Calculations with PBE (VASP) were used to establish which pressure brings the minimum optical phonon frequency of MgGeN2 (R3m) to 155.0 cm⁻¹, with a tolerance of 0.7 cm⁻¹. Only the settings 0, 5, 10 and 15 GPa were accessible in the calculations.

The first run, at 15 GPa, gives 140.3 cm⁻¹. At the outermost setting the value already fell short of the target, which leaves settings on one side only. Of these, 10 GPa is run next, with a result of 145.5 cm⁻¹.

A linear estimate from the last two points puts the target near 0.9 GPa, so the next run is at 0 GPa, the closest available setting. It yields 154.6 cm⁻¹. That is close enough to 155.0 cm⁻¹, and the search concludes after three runs.